For ZnS (wurtzite), we want the biaxial strain in the (0001) plane that gives a mean nearest-neighbour distance of 2.3292 Å within 0.0006 Å. Calculations with PBEsol in Quantum ESPRESSO settle this. Keep in mind that runs can be done only at 0, +0.75, +1.5 and +2.25 %.

The search begins with a run at 0 %, which gives 2.3169 Å. The value so far is too low. Since stretching a crystal usually moves its atoms apart, the next run uses +0.75 %, which gives 2.3237 Å. A straight line through the two latest results hits the target at about +1.36 %. The closest setting is +1.5 %, with a result of 2.3269 Å. From the last two runs, a linear estimate places the target at about +2.04 %. At +2.25 %, the nearest available setting, we obtain 2.3295 Å. This meets the target of 2.3292 Å within the tolerance, so no further runs are needed. In total the search took four runs.